This experiment searches 15 crystals of space group R-3c for a formation energy of -2.17 eV/atom, allowing 0.10 eV/atom either way. Each candidate is calculated separately with PBEsol, using VASP. The volume per atom of each candidate is known from earlier calculations and is listed in the table below.

```
candidate  volume per atom (Å³)
CuAg2Sn3                  21.13
ScCoO3                     9.21
V2O3                       9.40
LuBS3                     20.41
K6Br4O                    31.86
ScGaO3                    11.53
LaCoO3                    10.79
Sc2O3                     11.57
LaCrS3                    19.18
CdPbO3                    14.32
CuAu2Sn3                  21.22
Rb6Br4O                   36.19
AlGaS3                    18.12
LiPO3                     10.60
Cs6Br4O                   41.59
```

In earlier results for crystals of space group R-3c, those with a larger volume per atom mostly also had a higher formation energy. This trend is used to decide which candidate to try next. Candidate 1 is CuAu2Sn3, giving -0.16 eV/atom. Since the value is too high, the next crystal should have a smaller volume per atom. The choice is ScCoO3, at 9.21 Å³, and it yields -2.26 eV/atom. This crystal is the one that was looked for, so the search ends here.